The goal is the pressure that brings the minimum optical phonon frequency of FeNi (P4/mmm) to 228.08 cm⁻¹, with a tolerance of 1.00 cm⁻¹. The runs use PBEsol in the unnamed code. We can run calculations only at 0, 5, 10 and 15 GPa.

A first run at 0 GPa returns 213.45 cm⁻¹. The opening run at the extreme setting falls short of the target. This leaves settings on one side only, and 5 GPa comes next, with a result of 221.27 cm⁻¹.

The last two runs, joined by a straight line, point to roughly 9.4 GPa. At 10 GPa, the nearest available setting, the result is 228.60 cm⁻¹. That is within the tolerance, which ends the search after three runs.